# A target elastic constant C11 among crystals of space group P-43m that contain tin

The question is which of 8 crystals of space group P-43m that contain tin has an elastic constant C11 of 124.2 GPa, within 2.0 GPa. The elastic constant C11 is calculated one candidate at a time with GFN1-xTB in tblite.

Earlier calculations give the volume per atom for every candidate. The following table lists them.

\begin{tabular}{lr}
\hline
candidate & volume per atom (Å³) \\
\hline
Ge3Sn5 & 29.591 \\
SiSn7 & 32.481 \\
Ge7Sn & 25.175 \\
Si7Sn & 22.957 \\
Si3Ge4Sn & 24.075 \\
Si3SnC4 & 11.698 \\
Ge5Sn3 & 27.104 \\
Si5Sn3 & 25.585 \\
\hline
\end{tabular}

Earlier results indicate a rule for crystals of space group P-43m that contain tin. Those with a larger volume per atom mostly show a lower elastic constant C11. The search relies on this rule.

We start with SiSn7. The calculation gives 77.7 GPa.

Too low, so we move to a smaller volume per atom. The candidate is Ge3Sn5, at 29.591 Å³. The calculation yields 82.7 GPa.

This is too low. A crystal with a smaller volume per atom is next: Si5Sn3, with 25.585 Å³. It gives 99.8 GPa.

The target is higher than this result. A candidate with a smaller volume per atom is therefore chosen. Si7Sn, at 22.957 Å³, gives 124.7 GPa.

This crystal fulfils the target of 124.2 GPa. The search is complete.